The aim was to find the biaxial strain in the (001) plane at which the density of W3Mo2N5 (Cm) reached 13.53 g/cm³, within 0.01 g/cm³. Calculations with PBEsol in VASP were used. Runs were possible only at -1, -0.5, 0, +0.5 and +1 %.

Run 1 was made at +0.5 % and gave 13.38 g/cm³. It is known that stretching a crystal usually lowers its density. Because the current value was too low, 0 % was chosen next. It gave 13.46 g/cm³. The last two results, joined by a straight line, pointed to about -0.44 %. The nearest setting was -0.5 %, which gave 13.53 g/cm³. This was within the tolerance, and the search for 13.53 g/cm³ ended after three runs.